At which pressure does KZr2BiO6 (Pmm2) reach a minimum direct gap of 3.334 eV, within 0.020 eV? We answer this with PBE calculations in VASP. Runs can only be done at 0, 2.5, 5 and 10 GPa.

The first run, at 2.5 GPa, gives 3.414 eV. This lies above the target. A second run at 0 GPa sets the direction and gives 3.330 eV. This lies within the tolerance of the target, so the search ends after two runs.